# Matching a required transverse speed of sound within crystals that contain nickel

Which of 10 crystals that contain nickel has a transverse speed of sound of 1.5 km/s within 0.1 km/s? Candidates are calculated one at a time with PET-OMat-S in UPET 0.3.1. Volume per atom for each candidate, from earlier calculations:

```
candidate            volume per atom (Å³)
MnNiPd2 (Pmm2)                      13.93
Co3Ni2Si10 (C2/m)                   12.89
Ni5Ru3Si2Ge2 (P3m1)                 12.26
NiPtIr2 (P3m1)                      14.06
Co3Ni3Sn2 (Pmm2)                    12.96
Zn2NiAuGe2 (R3m)                    17.22
TiCoNi3Si10 (R3m)                   13.85
NiPtAs4 (P2_1/c)                    17.40
NiCuRu (I4mm)                       12.23
NiCuAuSn (Pmm2)                     15.66
```

The choice of candidate follows a trend seen in earlier results for crystals that contain nickel. There, a larger volume per atom mostly comes with a lower transverse speed of sound.

Candidate 1: NiPtIr2. Result: 2.2 km/s. To bring the value down, a crystal with a larger volume per atom is taken: NiCuAuSn, at 15.66 Å³. Its result is 1.5 km/s. This is the crystal sought, and the search ends.